This record follows a search through 12 crystals that contain tungsten for a formation energy of -0.785 eV/atom, within 0.020 eV/atom. Each candidate is calculated in turn with PBE+D3(BJ), using the unnamed code. Earlier calculations give the mean nearest-neighbour distance for every candidate, as shown in the following table.

| candidate | structure | mean nearest-neighbour distance (Å) |
|---|---|---|
| W2TeSe3 | P3m1 | 2.5686 |
| NbW3S8 | Cmcm | 2.4119 |
| WMoS4 | C2/m | 2.4019 |
| V2W2SeS7 | Pm | 2.3681 |
| NbW2MoSe4S4 | P-6m2 | 2.4843 |
| VW3S8 | Pmm2 | 2.3809 |
| TaWSe3S | P3m1 | 2.5203 |
| WTeS | P-6m2 | 2.5722 |
| NbWSe4 | Cm | 2.5451 |
| PtWTe2S2 | P-6m2 | 2.5816 |
| TaNbWSe4S2 | Cm | 2.4899 |
| WMoSe4 | P-3m1 | 2.5301 |

We rely on a trend seen in earlier results for crystals that contain tungsten. Those with a larger mean nearest-neighbour distance mostly have a higher formation energy. The first candidate is W2TeSe3, whose formation energy comes out at -0.417 eV/atom. The value is too high, which points to a smaller mean nearest-neighbour distance. The next choice, NbW2MoSe4S4 at 2.4843 Å, yields -0.822 eV/atom. A straight line through the two latest results meets the target at a mean nearest-neighbour distance of about 2.4920 Å, so the next candidate is TaNbWSe4S2, at 2.4899 Å. It yields -0.872 eV/atom. With TaNbWSe4S2 the value moved the wrong way, despite its mean nearest-neighbour distance. Other factors matter too, and the search goes on. Since the value falls short of the target, TaWSe3S was taken next because of its larger mean nearest-neighbour distance of 2.5203 Å. The result is -0.777 eV/atom. That matches the target of -0.785 eV/atom, so this crystal is the one sought.